Among 13 crystals that contain aluminium, we looked for a crystal whose shear modulus came to 117 GPa, to within 4 GPa, running MACE-MPA-0+D3(BJ) in MACE for one candidate at a time. Earlier calculations had already given us the volume per atom of all the candidates. They are listed here.

| candidate | volume per atom (Å³) |
|---|---|
| ScHf2AlO7 (C2) | 12.459 |
| Lu2AlGaIn2N6 (Pm) | 11.367 |
| AlHO2 (Pnma) | 7.424 |
| Al3In3Sb4As2 (Cm) | 29.389 |
| YAlO3 (R-3) | 11.337 |
| Al2Ga9InSe3S9 (P31m) | 23.273 |
| AlN (zinc blende) | 10.501 |
| Al5AgSe8 (F-43m) | 21.387 |
| Al3Ga5In2N10 (Pm) | 9.734 |
| ScAlO3 (Cm) | 10.530 |
| ScAlN2 (Pmn2_1) | 11.674 |
| AlIn7O12 (P1) | 11.972 |
| AlCd2CuTe4 (I-42m) | 30.950 |

Earlier results for crystals that contain aluminium showed that those with a larger volume per atom mostly had a lower shear modulus. We used that to guide the choice. First up was AlCd2CuTe4. Its shear modulus was 15 GPa. That was too low, so the next crystal had a smaller volume per atom. It was AlN, with 10.501 Å³, and it gave 118 GPa. That matched the target of 117 GPa, and the search ended after two runs.